Calculations with optB86b-vdW in VASP 6.6.1 are used to find, among 10 crystals that contain vanadium, a crystal with a density of states near the Fermi level of 0.567 states/eV per atom, within 0.010 states/eV per atom. The candidates are treated one at a time. Structural relaxation had been carried out beforehand with PBEsol, and the resulting structures were used without further change.

For all candidates, the mean atomic mass is known in advance and is given below.

| candidate | structure | mean atomic mass (u) |
|---|---|---|
| VMnAsP | P3m1 | 53 |
| TiVNiGe | Pmn2_1 | 58 |
| VSi2 | P6_222 | 36 |
| ZrHfV2Si4 | Pmmm | 60 |
| VSn2 | P6_222 | 96 |
| Ti3VSi3Ge | Pm | 44 |
| VSi2 | I4/mmm | 36 |
| VAs2 | P6_222 | 67 |
| ZrVSiGe | Pmm2 | 61 |
| VGa2 | P6_222 | 63 |

In selecting candidates, use is made of the observation, based on earlier results for crystals that contain vanadium, that a higher mean atomic mass is mostly associated with a higher density of states near the Fermi level.

Starting with VMnAsP, the calculated density of states near the Fermi level is 0.730 states/eV per atom. This value is too high, so a crystal with a lower mean atomic mass is considered next: VSi2 (P6_222), whose mean atomic mass is 36 u. It gives 0.563 states/eV per atom. This crystal is therefore the one that was sought, and the search ends after two runs.